To find the biaxial strain in the (11-20) plane at which MoSe2 (P6_3/mmc) has a minimum direct gap of 1.56 eV, within 0.01 eV, a series of LAK calculations was run in VASP. The geometries of the crystals come from an earlier relaxation with HSE06+D3. Runs can be performed at 0, +0.8, +1.6 and +2.4 %, and at no settings in between.

A first calculation at 0 % returns 1.65 eV. The opening run sat at one end of the available settings, and the value it produced was too high. The remaining candidates all lie on one side, so +1.6 % comes next. Its result is 1.59 eV. A straight line through the last two runs reaches the target at about +2.40 %. The nearest available setting is +2.4 %, which gives 1.56 eV. This meets the target of 1.56 eV within the tolerance, so the search stops after three runs.